Finding a crystal with a wanted substitution energy among lead-doped crystals

The question here is which of 12 lead-doped crystals has a substitution energy of 6.138 eV, within 0.200 eV. The substitution energy is calculated one candidate at a time with r2SCAN+rVV10 in the unnamed plane-wave code.

The table below lists the change in volume per atom of each candidate, taken from earlier calculations.

| candidate | crystal structure | defect | change in volume (%) |
|---|---|---|---|
| Cr2WP3 | P-6m2 | Pb-doped, cell of 24 atoms | 7.3 |
| YScGaN3 | P3m1 | Pb-doped, cell of 24 atoms | 3.2 |
| TaAs | I4_1md | Pb-doped, cell of 36 atoms | 1.4 |
| GeO2 | P4_2/mnm | Pb-doped, cell of 24 atoms | 6.0 |
| Cd2Sn2Sb3P | C2 | Pb-doped, cell of 32 atoms | 0.7 |
| GaInN2 | P-4m2 | Pb-doped, −0.5% biaxial strain in the (001) plane, cell of 32 atoms | 1.1 |
| Ti3Ga | P6_3/mmc | Pb-doped, cell of 24 atoms | 2.4 |
| GaCuSiO4 | Cc | Pb-doped, cell of 42 atoms | 3.9 |
| HgSe | P3_221 | Pb-doped, cell of 24 atoms | 0.5 |
| Sr4SnO6 | R-3c | Pb-doped, cell of 44 atoms | 0.9 |
| Cu3PSe4 | Pmn2_1 | Pb-doped, cell of 32 atoms | 4.3 |
| In4Te3 | R-3m | Pb-doped, cell of 28 atoms | 1.3 |

For lead-doped crystals, previous calculations suggest that a larger change in volume per atom usually goes together with a higher substitution energy. The search made use of this trend.

For the first candidate, Pb-doped GaCuSiO4, the calculated substitution energy is 0.393 eV.

The result lies below the target, so Pb-doped Cr2WP3 is tried next, as its change in volume per atom is larger (7.3 %). It gives 6.075 eV.

With this value inside the tolerance, this crystal is the one that was looked for.